For BP (zinc blende), we search for the strain along [111] under uniaxial stress at which the transverse strain equals -0.07 % within 0.01 %. All runs use GFN1-xTB in tblite. Only -1, -0.5, +0.5 and +1 % are available as settings for the runs.

The search begins at -1 %, which gives 0.14 %. We know that a crystal that is stretched in one direction usually shrinks across it. With the current value too high, this points to -0.5 %, which yields 0.06 %. The last two runs, joined by a straight line, reach the target near +0.31 %. The run at +0.5 %, the nearest setting, returns -0.07 %. That is close enough to the target -0.07 %, and the search ends. It takes three runs in total.